Among 9 crystals of space group R32, which has a formation energy of -0.5118 eV/atom, within 0.1000 eV/atom? We calculate the formation energy for one candidate after another with r2SCAN in VASP 6.6.1.

For each candidate, the mean nearest-neighbour distance from earlier calculations is:

| candidate | mean nearest-neighbour distance (Å) |
|---|---|
| KBe2BO3F2 | 1.5906 |
| CsBe2BO3F2 | 1.6226 |
| KBe2BBr2O3 | 1.8357 |
| RbBe2BO3F2 | 1.6039 |
| SrZrAl2O6 | 1.9579 |
| HfFe2PbO6 | 2.0164 |
| Mo3P2C | 2.3502 |
| TiAl2PbO6 | 1.9159 |
| Ca3BBr3N2 | 2.2202 |

In earlier results for crystals of space group R32, crystals with a larger mean nearest-neighbour distance mostly have a higher formation energy. This rule, which applies to crystals of space group R32, directs the search.

1. The first candidate is CsBe2BO3F2. Its formation energy comes out as -3.0686 eV/atom.
2. The result falls short of the target. We therefore choose Mo3P2C, whose mean nearest-neighbour distance is larger (2.3502 Å), and obtain -0.3543 eV/atom.
3. Drawing a straight line through the last two points gives a target mean nearest-neighbour distance of about 2.3080 Å. The candidate closest to this is Ca3BBr3N2, with 2.2202 Å. It yields -1.9315 eV/atom.

The search stops here after three runs. The rule and the data collected up to this point place the mean nearest-neighbour distance of the wanted crystal between 2.2202 Å and 2.3502 Å, and none of the remaining candidates falls in that range. Of all results, Mo3P2C's value of -0.3543 eV/atom came closest.